Question: at which biaxial strain in the (001) plane does the minimum direct gap of Ge4TeSe2S (Pm) reach 1.14 eV, within 0.01 eV? Calculations with GLLB-SC in GPAW answer it. A relaxation with rev-vdW-DF2 preceded these calculations. Runs can be made only at -0.5, 0, +0.5 and +1 %. Settings in between cannot be run.

Start at −0.5 %. Result: 1.11 eV.

A value that is too low at an end setting leaves one direction open. The search takes that direction. +0.5 % gives 1.24 eV.

The target lies between the results at −0.5 % and +0.5 %. The next run is at 0 %, between them. It gives 1.18 eV.

Neighbouring settings −0.5 % and 0 % bracket the target 1.14 eV. Both results miss the tolerance. So no available setting works. The nearest result belongs to −0.5 %: 1.11 eV. Interpolating linearly gives about −0.29 %.